# Search among gallium vacancies in crystals that contain selenium for a given defect formation energy

Among 8 gallium vacancies in crystals that contain selenium, one with a defect formation energy of 1.554 eV, within 0.040 eV, is sought. The defect formation energy is obtained with PBE+D3(BJ) in the unnamed plane-wave code, one candidate per run.

Earlier calculations give the maximum shift of a host atom for every candidate, as shown in the following table.

| candidate | crystal structure | defect | max. shift of a host atom (Å) |
|---|---|---|---|
| Ga3InTeSe3 | P3m1 | Ga vacancy (next to 1 Ga and 3 Se), −0.75% biaxial strain in the (0001) plane, cell of 31 atoms | 2.3 |
| Ga3InSe4 | P3m1 | Ga vacancy (site 1 of 3), cell of 31 atoms | 0.8 |
| GaIn3Se3S | P3m1 | Ga vacancy, cell of 31 atoms | 1.1 |
| GaSe | R3m | Ga vacancy (site 1 of 2), +2% biaxial strain in the (0001) plane, cell of 27 atoms | 1.5 |
| GaIn3Te2Se2 | P3m1 | Ga vacancy, cell of 31 atoms | 1.0 |
| Ga8Se5S3 | P3m1 | Ga vacancy (site 1 of 8), cell of 47 atoms | 0.6 |
| GaIn3Se4 | P3m1 | Ga vacancy, cell of 31 atoms | 1.2 |
| Ga3InSe3S | P3m1 | Ga vacancy (site 3 of 3), cell of 31 atoms | 0.9 |

The candidates are gallium vacancies in crystals that contain selenium. For such gallium vacancies in crystals that contain selenium, earlier results link a larger maximum shift of a host atom with a lower defect formation energy in most cases. The choice relies on this link. Starting with the Ga vacancy in Ga3InSe4, the result is 2.562 eV. Since the value is above the target, a crystal with a larger maximum shift of a host atom is chosen next. This is the Ga vacancy in GaSe (1.5 Å), which gives 1.547 eV. The result matches the target of 1.554 eV within the tolerance, so this crystal is the one sought.